**Screening crystals that contain cobalt for a given value of Debye temperature**

This section searches 11 crystals that contain cobalt for one whose Debye temperature is 360.41 K, within 10.00 K. Each candidate is calculated in turn with PET-OMat-S in UPET.

The table below collects the volume per atom of the candidates, as found in earlier calculations.

| candidate | volume per atom (Å³) |
|---|---|
| Fe4Co3Pt (Cmmm) | 12.16 |
| Co2Ni4Pt3 (C2/m) | 12.56 |
| RbKCo2F6 (Fm-3m) | 14.32 |
| HfCo6Si3Ge3 (P-6m2) | 12.56 |
| Al9CdCoMo (P-6m2) | 16.75 |
| HfCoIrSi2 (Cmme) | 14.54 |
| CoCu2SnTe4 (C2) | 28.22 |
| CoRu4 (P-3m1) | 13.30 |
| Ti2Ta2Co5Ni (P4mm) | 13.26 |
| CoNiGe4 (R-3m) | 15.27 |
| Al4Co3Ni (Im-3m) | 11.72 |

Since earlier results for crystals that contain cobalt show that those with a larger volume per atom mostly have a lower Debye temperature, the volume per atom of each candidate offered a guide to where its Debye temperature would lie. Starting with Al9CdCoMo, the calculation gives 273.58 K. The result is too low. Turning to a smaller volume per atom, the next candidate is Ti2Ta2Co5Ni (13.26 Å³), which gives 356.28 K. This is the crystal sought, since its result meets the target of 360.41 K.